### Finding the right thickness of a film with (11-20) faces for a target surface energy of AlGaInN3 (P3m1)

The question here: at what thickness of a film with (11-20) faces does the surface energy of AlGaInN3 (P3m1) reach 1.621 J/m², within 0.001 J/m²? We answer it with PBEsol calculations in VASP. In this set of calculations, runs are possible at 4.9, 6.5, 8.1 and 9.8 Å and nowhere in between.

We start at 6.5 Å and get 1.623 J/m². This lies above the target. To see which way the value moves, we run at 4.9 Å as well and get 1.758 J/m². The last step went the wrong way, and a run at 9.8 Å, on the other side, gives 1.589 J/m². Between 6.5 Å and 9.8 Å lies the answer, so we go to 8.1 Å next. The result is 1.621 J/m². That is within the tolerance, so the search ends here after four runs.